### Dependence of the minimum direct gap of CuCSN (P6_3mc) on the biaxial strain in the (10-10) plane

At which biaxial strain in the (10-10) plane does the minimum direct gap of CuCSN (P6_3mc) come to 3.638 eV, within 0.004 eV? I answered this with calculations using HSE06 in VASP 6.6.1. The structures used here are those obtained from an earlier relaxation with r2SCAN. Only -1, -0.5, 0, +0.5 and +1 % can be used as settings.

I started at 0 %, which gives 3.668 eV. The value is too high. Since one run alone does not indicate the direction, I tried +0.5 % next and obtained 3.677 eV. That moved the result away from the target, so the next run was on the other side, at −0.5 %. It yields 3.637 eV. This falls within the tolerance, which ends the search after three runs. Interpolated between the calculated points, the setting for exactly 3.638 eV is roughly −0.484 %.